### Tm (hcp): setting the shortest interatomic distance by isotropic strain

This section looks for the isotropic strain that brings the shortest interatomic distance of Tm (hcp) to 3.59 Å within 0.01 Å. Each run is a PBE calculation in the unnamed plane-wave code. The settings we are able to run are -2.33, -0.49, -0.23 and 0 %, and no others.

We start at -0.49 % and get 3.65 Å. We know that stretching the lattice lengthens the bonds. With the current value too high, that points towards -2.33 %, and the run there gives 3.59 Å. The result lies within the tolerance, which completes the search.